We screen 10 films that contain fluorine for an ionisation energy of 2.57 eV, allowing 0.10 eV, with sequential PBEsol calculations in the unnamed plane-wave code. For each candidate, the band gap is known from earlier calculations, as the following table shows.

```
candidate,crystal structure,film,band gap (eV)
CdF2(110),fluorite,15.2 Å,2.790
BaMgF4(010),Cmc2_1,7.3 Å,6.719
SrCaF4(110),–,"8 Å, Ca at the surface",5.709
SrGeF6(110),Fm-3m,5.9 Å,5.529
Cs3AlF6(110),Fm-3m,13.0 Å,5.150
CrF3(10-10),R-3c,4.3 Å,1.044
K2NaAlF6(110),Fm-3m,8.6 Å,5.495
Sr2NF(001),Fd-3m,7.9 Å,0.915
CaF2(010),Pnma,5.3 Å,6.941
Ca6Pb4S5F10(11-20),–,"10 Å, Pb at the surface",2.256
```

Among films that contain fluorine, earlier results indicate that the band gap and the ionisation energy mostly rise together, with a larger band gap pointing to a higher ionisation energy. This guides the search.

We start with SrCaF4(110) and obtain an ionisation energy of 6.89 eV.

The value exceeds the target. We therefore choose Sr2NF(001), whose band gap is smaller at 0.915 eV, and obtain 2.52 eV.

The value matches the target of 2.57 eV within the tolerance, so this crystal ends the search after two runs.